The task is to find which of 13 crystals with the rock-salt structure that contain selenium has an elastic constant C12 of 53 GPa, within 2 GPa. For this, the elastic constant C12 of one candidate after another is calculated with PBEsol, using VASP 6.6.1.

From earlier calculations, the formation energy is already available for every candidate. These values are shown below.

| candidate | formation energy (eV/atom) |
|---|---|
| InSe | -0.441 |
| MgSe | -1.265 |
| HgSe | -0.105 |
| MnSe | -0.304 |
| CdSe | -0.466 |
| EuSe | -2.089 |
| BaSe | -2.032 |
| CuSe | -0.091 |
| CaSe | -2.044 |
| PdSe | -0.234 |
| PtSe | -0.039 |
| ZnSe | -0.408 |
| SrSe | -2.071 |

The choice of candidates can be guided by earlier results for crystals with the rock-salt structure that contain selenium. In those, the elastic constant C12 was mostly higher when the formation energy was higher.

To begin with, the elastic constant C12 of EuSe is calculated. It is 7 GPa. A higher formation energy should bring the value up, so InSe is chosen, with -0.441 eV/atom. Its result is 47 GPa. A straight line through the last two results puts the target at a formation energy of about -0.194 eV/atom. Of the remaining candidates, PdSe comes nearest, with -0.234 eV/atom, and gives 70 GPa. From the last two results, a straight line suggests a formation energy of about -0.387 eV/atom. The candidate closest to this is ZnSe, with -0.408 eV/atom, and a value of 54 GPa is found. ZnSe meets the target with 54 GPa, after four runs.